Which of 12 crystals that contain scandium has a band gap of 3.55 eV, within 0.10 eV? I calculate the band gap with PBE in CP2K 2026.2, one candidate at a time. The geometries used here had been relaxed with PBEsol in advance. For all candidates, the mean atomic mass is known in advance:

```
candidate      structure  mean atomic mass (u)
ScIn3B3              R3m                 60.26
Li2ScAg2            C2/m                 54.92
ScTaSn2           Pmn2_1                115.83
ScTaSbP            P-6m2                 94.66
ScTaSn2O6          Fm-3m                 55.93
Sr2ScNbO6         P4/mmm                 40.91
ScAlGaN3            I4mm                 30.61
YScAl2In2N6         P3m1                 41.79
ScTaGe2S6          Fm-3m                 56.35
LaScO3              P3m1                 46.37
Sc3AlInN5           I4mm                 34.67
Sc2Al4GaInO12         P1                 28.72
```

My choice was guided by earlier results for crystals that contain scandium. In these, a higher mean atomic mass mostly comes with a smaller band gap.

The first candidate is ScIn3B3, with a band gap of 0.00 eV. The result is too low. I move to a lower mean atomic mass and try Sc2Al4GaInO12 (28.72 u), which gives 3.58 eV. This crystal meets the target of 3.55 eV, which ends the search.